Searching over the pressure for a chosen minimum optical phonon frequency of Y2InN3 (P-3m1)

Here the goal is a minimum optical phonon frequency of 99.16 cm⁻¹ for Y2InN3 (P-3m1), within 2.00 cm⁻¹, and the setting to vary is pressure. All runs use PBEsol in the unnamed plane-wave code. The available runs are at 0, 5, 10 and 15 GPa, and computing at any other setting was not possible.

The first run, at 0 GPa, gives 95.31 cm⁻¹.

With the first run at the end of the range already too low, the search could only move one way. Running 10 GPa gave 111.12 cm⁻¹.

At 5 GPa, between 0 GPa and 10 GPa, where the target must lie, the result is 103.68 cm⁻¹.

No setting hits the target. The target of 99.16 cm⁻¹ lies between the results for 0 GPa and 5 GPa, two neighbouring settings, but neither is within tolerance. The closest is 0 GPa at 95.31 cm⁻¹, and a straight line between the two results reaches the target at about 2.3 GPa.